The task: find the strain along [110] under uniaxial stress at which Ca2Au2Pb (P4/mbm) has a density of 8.999 g/cm³, give or take 0.005 g/cm³. Each trial is an r2SCAN calculation run in VASP 6.6.1. For this exercise, a calculation can be done at -1, 0, +1 and +2 %, but not in between or beyond these values.

At 0 %, the first calculation gives 9.032 g/cm³.

The value so far is too high. Since stretching a crystal usually lowers its density, the next setting should be +2 %. It gives 8.973 g/cm³.

Drawing a straight line through the last two points, we expect the target near +1.1 %. We run the closest setting, +1 %, and get 9.002 g/cm³.

The result falls within the tolerance, so the search is finished after three runs.